The question here is at which share of Ti replaced by Al the entropy at 298 K of TiB2 (P6/mmm) reaches 10.37 J/(K·mol of atoms), within 0.10 J/(K·mol of atoms). Calculations with PET-OMAD-S in UPET answer it. Since the calculations can only be done at 0, 33.3, 66.7 and 100 %, the question really comes down to which of these settings gets closest.

Starting at 66.7 %, the value is 11.03 J/(K·mol of atoms).

The value is too high, but a single run cannot show which way the setting should change. A second run at 33.3 % gives 10.38 J/(K·mol of atoms). Since this is within the tolerance, the search is finished, with two runs in total.